The task is to find a crystal with an ionisation energy of 10.14 eV, within 0.20 eV. There are 11 films with (110) faces to choose from. We calculate them one by one with HSE06 in the unnamed code. The band gap of every candidate is known from earlier calculations. Here they are.

```json
[
  {"candidate": "In2GeTe(110)", "crystal structure": "I-42d", "film": "9.0 Å", "band gap (eV)": 1.298},
  {"candidate": "Ba3ZnN2O(110)", "crystal structure": "P4/mmm", "film": "5.7 Å", "band gap (eV)": 1.334},
  {"candidate": "Sr2SnO4(110)", "crystal structure": "Cmce", "film": "5.2 Å", "band gap (eV)": 3.630},
  {"candidate": "Sr2ZnAsP(110)", "crystal structure": "Cmc2_1", "film": "16.3 Å", "band gap (eV)": 1.282},
  {"candidate": "ZnBeTe2(110)", "crystal structure": "I-42d", "film": "8.3 Å", "band gap (eV)": 2.797},
  {"candidate": "HgZnTe2(110)", "crystal structure": "I-42d", "film": "11.1 Å", "band gap (eV)": 1.690},
  {"candidate": "MgVO3(110)", "crystal structure": "Cmcm", "film": "4.7 Å", "band gap (eV)": 3.697},
  {"candidate": "HfO2(110)", "crystal structure": "Pca2_1", "film": "10.9 Å", "band gap (eV)": 5.187},
  {"candidate": "Pb7Se2S5(110)", "crystal structure": "C2/m", "film": "8.2 Å", "band gap (eV)": 1.718},
  {"candidate": "Ca2Ge3O8(110)", "crystal structure": "C2/m", "film": "15.4 Å", "band gap (eV)": 4.870},
  {"candidate": "SrGeF6(110)", "crystal structure": "Fm-3m", "film": "5.9 Å", "band gap (eV)": 7.555}
]
```

Earlier results for films with (110) faces show a pattern. Those with a larger band gap mostly have a higher ionisation energy. We use this to choose the next candidate. Our first choice is Sr2ZnAsP(110). The calculated ionisation energy is 3.00 eV. The value is below the target. Next comes SrGeF6(110), whose band gap is larger at 7.555 eV. The result is 10.12 eV. This is the crystal we want. It took two runs to find it.